Task: pick out, from 13 crystals that contain iridium, one with a density of 11.351 g/cm³ (within 0.400 g/cm³). The density comes from LDA runs in the unnamed plane-wave code, one crystal per run. The table below gives the known mean atomic mass of each candidate.

```
candidate,structure,mean atomic mass (u)
Nb2PtIrW4,Pm,163.56
Ir7Si2Ge2,P3m1,140.63
Nb2PtIrW2Mo2,P1,141.59
Mn6NiIrN2,P4/mmm,60.86
CoIr,R-3m,125.58
V3IrO8,P2/m,39.42
Mn3Ir,P6_3/mmc,89.26
Sc3HfIr8,R3m,154.26
PdIrSiGe,Pm,99.84
Au2PtIr,P-6m2,195.31
Co3IrSi8,Cmmm,49.47
PtIr4RuSi6,I-42m,102.80
Sr3MgIrO6,R-3c,52.31
```

For crystals that contain iridium, earlier results link mean atomic mass and density. Where the mean atomic mass is higher, the density is mostly higher too. That steers the search.

Start with Nb2PtIrW2Mo2. The calculated density is 15.166 g/cm³. A lower mean atomic mass should bring the value down. So we try PdIrSiGe, at 99.84 u. The result is 11.306 g/cm³. That is the crystal we wanted. It took two runs.